## Screening antimony-doped crystals by their substitution energy

The task is to pick, from 13 antimony-doped crystals, one with a substitution energy of 2.946 eV, allowing 0.100 eV either way. The substitution energy of each candidate is calculated with PBE+D3(BJ) in GPAW, one at a time. The table below lists the change in volume per atom for each candidate, taken from earlier calculations.

| candidate | crystal structure | defect | change in volume (%) |
|---|---|---|---|
| Se | P3_121 | Sb-doped, cell of 27 atoms | −0.47 |
| GaInSeS | R3m | Sb-doped, cell of 28 atoms | 0.71 |
| TaMoS4 | P-6m2 | Sb-doped, cell of 24 atoms | 1.43 |
| GeSnS4 | P3m1 | Sb-doped, cell of 24 atoms | −0.12 |
| Zr2SeS3 | P3m1 | Sb-doped, cell of 24 atoms | 0.60 |
| TaNbSeS3 | P3m1 | Sb-doped, cell of 24 atoms | 2.93 |
| ZrHfSe2S2 | Pm | Sb-doped, cell of 24 atoms | −0.48 |
| Nb4TeSe7 | P3m1 | Sb-doped, cell of 36 atoms | 2.23 |
| TaSe2 | P6_3mc | Sb-doped, cell of 36 atoms | −0.45 |
| VMoSe2S2 | P3m1 | Sb-doped, cell of 24 atoms | −0.05 |
| HfTeS | P3m1 | Sb-doped, cell of 27 atoms | −0.65 |
| SnS2 | CdI2 type | Sb-doped, −2.4% biaxial strain in the (0001) plane, cell of 27 atoms | −0.06 |
| W3MoS8 | Pmm2 | Sb-doped, cell of 24 atoms | 2.37 |

To choose among the candidates, we relied on a trend seen in earlier results for antimony-doped crystals: a larger change in volume per atom mostly goes with a higher substitution energy.

First we calculate Sb-doped Nb4TeSe7, which gives 3.351 eV. Since we are above the target, we look for a smaller change in volume per atom. For Sb-doped TaMoS4 it is 1.43 %, and the result is 4.502 eV. With Sb-doped TaMoS4, the value went the wrong way, contrary to what the rule of thumb suggests. Evidently the change in volume per atom alone does not decide the outcome. We carry on. We need to bring the value down, so the next crystal should have a smaller change in volume per atom. We pick Sb-doped VMoSe2S2 (−0.05 %) and get 1.749 eV. If the result changes linearly with the change in volume per atom through the last two points, the target lies at about 0.59 %. We therefore take Sb-doped Zr2SeS3, whose change in volume per atom of 0.60 % is the closest left, and get 2.989 eV. This crystal is therefore the one we set out to find, with 2.946 eV as the target, and no further candidates needed checking.